Search over pressure for a target minimum direct gap of CaC2 (I4/mmm)

At which pressure does the minimum direct gap of CaC2 (I4/mmm) reach 2.064 eV, within 0.030 eV? r2SCAN calculations in VASP are used to find out. Runs are restricted to 0, 5, 10, 15 and 20 GPa, with no intermediate settings possible.

We start at 0 GPa and obtain 2.727 eV. Since the first run, at the extreme setting, came out too high, the search can only move in one direction. 5 GPa comes next and gives 2.526 eV. A straight line through the last two results puts the target near 16.5 GPa. We run the nearest available setting, 15 GPa, and get 2.215 eV. A straight line through the last two runs reaches the target at about 19.9 GPa. The nearest available setting is 20 GPa, which gives 2.084 eV. That matches the target of 2.064 eV within the tolerance, and the search stops here.

Below is a list of all runs, from first to last.

```
pressure (GPa)  minimum direct gap (eV)
0                                 2.727
5                                 2.526
15                                2.215
20                                2.084
```